### Worked example: choosing among crystals of space group Cm by band gap

Consider 10 crystals of space group Cm. Using PBE in GPAW 26.7.0, we calculate the band gap candidate by candidate until one reaches 0.99 eV within 0.06 eV. The calculations were done on structures relaxed beforehand with a separate method, PBEsol. For each candidate we already know the mean atomic mass, as shown in the following table.

| candidate | mean atomic mass (u) |
|---|---|
| MnCdTe2 | 105.6 |
| Al6SbAs5 | 54.9 |
| W4MoSi7Ge3 | 83.1 |
| Sc2Ge2Te3Se2 | 86.2 |
| LiLu4CuAg2S8 | 77.7 |
| ScGe2SbTe5 | 105.6 |
| Pt2SnPb7 | 195.9 |
| ScNbAlGaSb2 | 79.7 |
| Cd3Hg3Te3Se2S | 126.0 |
| Al6PN5 | 21.9 |

For crystals of space group Cm, earlier results indicate that mean atomic mass and band gap mostly run against each other. A higher mean atomic mass tends to mean a smaller value of band gap, and we let this steer the search. We start with ScGe2SbTe5, for which the calculation gives 0.29 eV. Since the result is too low, we choose Al6SbAs5, whose mean atomic mass of 54.9 u is lower. The calculation gives 1.04 eV. This is the crystal we were looking for, and it took two runs to find it.